# Matching a target mean nearest-neighbour distance among crystals that contain scandium

Question: which of 15 crystals that contain scandium reaches a mean nearest-neighbour distance of 2.56 Å, within 0.03 Å? Candidates are taken one by one and calculated with PET-OMat-S in UPET 0.3.1. Below, the candidates are listed with their known mean atomic masses.

```
candidate      structure  mean atomic mass (u)
ScAl3Ga4N8            Pm                    32
Sc2Sn2O7           Fd-3m                    40
ScGa5N6               Cm                    40
YSc2GaN4            Pmmm                    38
ScAuSn      half-Heusler                   120
Li2Sc2Sn          P4/mbm                    45
ScInO3               R32                    42
ScAl3C3            P-6m2                    23
Sc4As3P            Pm-3m                    54
ScGaN2            Pmn2_1                    36
ScIn2N3            P-3m1                    53
Sc2InN3             C2/m                    41
Sc3InB             Pm-3m                    52
Y3Sc4GaN8           Pmmm                    39
Sc2BeP2Se          P-6m2                    40
```

The choice is guided by a trend seen earlier for crystals that contain scandium. Those with a higher mean atomic mass mostly show a larger mean nearest-neighbour distance. We start with Y3Sc4GaN8. Its mean nearest-neighbour distance comes out as 2.28 Å. The value falls short, so the next choice is Sc4As3P, with a higher mean atomic mass of 54 u. It comes out at 2.72 Å. A straight line through the last two results puts the target at a mean atomic mass of about 49 u. Of the crystals left, Sc3InB comes nearest, at 52 u, and gives 2.54 Å. Since this lies within the tolerance, the search ends with this crystal.